Among 12 crystals of space group I4mm, the target is a Young's modulus of 141.90 GPa to within 9.00 GPa. Calculations use SevenNet-l3i5 in SevenNet and treat one candidate at a time.

Earlier calculations already provide the volume per atom for each candidate. These values are:

| candidate | volume per atom (Å³) |
|---|---|
| LaAlPbO4 | 13.34 |
| MnFeNi | 10.83 |
| NaLaIrO4 | 13.73 |
| CoNiMoSi6 | 14.03 |
| HfVNi4Pd2Ge4 | 14.15 |
| Hf2MnCo | 15.69 |
| ZnSn2PbO4 | 18.61 |
| Al3FeCo2Ni2 | 11.90 |
| Ba3SrCl4F4 | 23.40 |
| Zr2HfNb2N5 | 11.66 |
| Sr3NbAlO7 | 13.68 |
| Al4CoNiRh2 | 12.85 |

Earlier results show a trend for crystals of space group I4mm. Those whose volume per atom is larger mostly have a lower Young's modulus, and this guides the selection. First, NaLaIrO4 is calculated. Its Young's modulus is 111.72 GPa. Too low. Next is Al4CoNiRh2, whose volume per atom is smaller at 12.85 Å³. Result: 142.75 GPa. This is the crystal the search was looking for.